Which of 9 crystals that contain caesium has a volume per atom of 29.032 Å³, within 0.400 Å³? We calculate volume per atom for one candidate at a time, at the PET-MAD-S 1.6+D3(BJ) level with UPET. The table below lists the known mean atomic mass of every candidate.

<table>
<tr><th>candidate</th><th>structure</th><th>mean atomic mass (u)</th></tr>
<tr><td>CsRbSnCl6</td><td>F-43m</td><td>61</td></tr>
<tr><td>Cs2AgBiCl6</td><td>I4/mmm</td><td>80</td></tr>
<tr><td>Cs4TiSnCl12</td><td>P4/mmm</td><td>62</td></tr>
<tr><td>CsPbBrCl2</td><td>P4/mmm</td><td>98</td></tr>
<tr><td>Cs2InAgBr6</td><td>Fm-3m</td><td>97</td></tr>
<tr><td>CsRbBr2</td><td>P4/mmm</td><td>95</td></tr>
<tr><td>CsCl</td><td>rock salt</td><td>84</td></tr>
<tr><td>CsScTl2F6</td><td>I4/m</td><td>70</td></tr>
<tr><td>Cs2Pb2Br5Cl</td><td>I4/mmm</td><td>112</td></tr>
</table>

The choice of candidates relies on a trend from earlier results for crystals that contain caesium: a higher mean atomic mass mostly goes with a larger volume per atom.

Starting with CsCl yields 41.727 Å³. A lower mean atomic mass is needed, and CsRbSnCl6 (61 u) is calculated next, returning 29.302 Å³. This identifies the crystal sought, which concludes the search.